Finding the right biaxial strain in the plane normal to [001] for the volume per atom of CdS (zinc blende)

We looked for the biaxial strain in the plane normal to [001] that brings the volume per atom of CdS (zinc blende) to 26.05 Å³, with a tolerance of 0.03 Å³, using PBE in the unnamed plane-wave code. The runs were limited to -1.57, -0.91, 0 and +3.14 %, so no other settings were available to us.

We started at -0.91 % and got 25.88 Å³. Since stretching a crystal usually gives it more volume and our value was too low, it made sense to try +3.14 % next. That run gave 26.42 Å³. From a straight line through the last two runs we expect the target at about +0.37 %. The nearest setting is 0 %, giving 26.03 Å³. That lies within the tolerance of the target, so no more runs are needed.

Below is a table of all the runs mentioned above, kept in the order in which they were run.

```
strain (%)  volume per atom (Å³)
-0.91                      25.88
3.14                       26.42
0                          26.03
```